Screening crystals of space group C2/m for a target density of states near the Fermi level

For 8 crystals of space group C2/m, the aim is to find one with a density of states near the Fermi level of 0.337 states/eV per atom (tolerance 0.007 states/eV per atom). The density of states near the Fermi level was obtained one candidate at a time, using r2SCAN+D3(BJ) in the unnamed plane-wave code. All structures were relaxed with r2SCAN before these calculations were carried out.

The following table lists the mean atomic mass of the candidates, which is known beforehand.

\begin{tabular}{lr}
\hline
candidate & mean atomic mass (u) \\
\hline
ZrTi2TaN4 & 53 \\
ZrTi2VN4 & 37 \\
Ta2Nb3As5 & 102 \\
ZrHf2TiN4 & 69 \\
Nb2Mo3 & 95 \\
AlCu & 45 \\
WMo2 & 125 \\
ZrHfTi2N4 & 53 \\
\hline
\end{tabular}

Since earlier results for crystals of space group C2/m show that a higher density of states near the Fermi level is mostly found together with a higher mean atomic mass, the candidates were chosen accordingly.

1. ZrHfTi2N4 was calculated first and gives 0.388 states/eV per atom.
2. Too high a value is obtained, so the search moves to a lower mean atomic mass. ZrTi2VN4, at 37 u, gives 0.341 states/eV per atom.

This crystal is thus the one that was sought, found after two runs.